Among 13 crystals with the zinc-blende structure, we search for a maximum zone-centre phonon frequency without LO shift of 220 cm⁻¹, with a tolerance of 8 cm⁻¹. The maximum zone-centre phonon frequency without LO shift is calculated for one candidate after another, with CHGNet 0.3.0 in the chgnet package.

The following table gives the mean nearest-neighbour distance of every candidate, taken from earlier calculations.

| candidate | mean nearest-neighbour distance (Å) |
|---|---|
| HfGe | 2.6543 |
| CdO | 2.2325 |
| InP | 2.5797 |
| MgTe | 2.8176 |
| ZnSe | 2.4866 |
| TaGe | 2.5630 |
| MgO | 2.0106 |
| HgO | 2.2807 |
| GePb | 2.8090 |
| ZnO | 2.0048 |
| GeSn | 2.7038 |
| TiGe | 2.5638 |
| ZnTe | 2.6810 |

Among crystals with the zinc-blende structure, a larger mean nearest-neighbour distance mostly goes with a lower maximum zone-centre phonon frequency without LO shift. This is known from earlier results. It guided my choice.

For GeSn, the first candidate, we get 143 cm⁻¹.

This is too low. So we pick a crystal with a smaller mean nearest-neighbour distance: ZnSe, with 2.4866 Å. It gives 160 cm⁻¹.

Since the result is too low, we look for a smaller mean nearest-neighbour distance. HgO has 2.2807 Å. Its result is 225 cm⁻¹.

This is within the tolerance. So this crystal is the one, found after three runs.